Finding the pressure at which Si4Ge2Sn3C5 (Cm) reaches a target lattice parameter b

The question addressed here is the pressure needed for the lattice parameter b of Si4Ge2Sn3C5 (Cm) to reach 3.1690 Å within 0.0010 Å. It is answered by PBE calculations run in GPAW 26.7.0. Calculations are available only at 0, 1.5, 3 and 4.5 GPa.

A first calculation at 0 GPa yields 3.1812 Å. It is known that pressure usually shortens the lattice parameters. Given a result that is too high, the search continued with 3 GPa, which gave 3.1694 Å. At 3 GPa, the value is 3.1694 Å, within the tolerance of the target. This completes the search after two runs.